**Search for the strain along a shortest lattice vector under uniaxial stress at which GeSn3S8 (single layer) reaches a target band gap**

Which strain along a shortest lattice vector under uniaxial stress gives GeSn3S8 (single layer) a band gap of 1.036 eV, within 0.004 eV? This is determined with PBEsol in VASP. The settings open to calculation are 0, +1, +2 and +3 %, and no others.

A first run at 0 % yields 1.122 eV. The result of the first run, made at an end of the range, is too high. Only settings on one side are left, and +2 % comes next, giving 1.091 eV.

Right direction, too short a step. The next run, at +3 %, gives 1.038 eV. This meets the target within the tolerance. The search ends after three runs.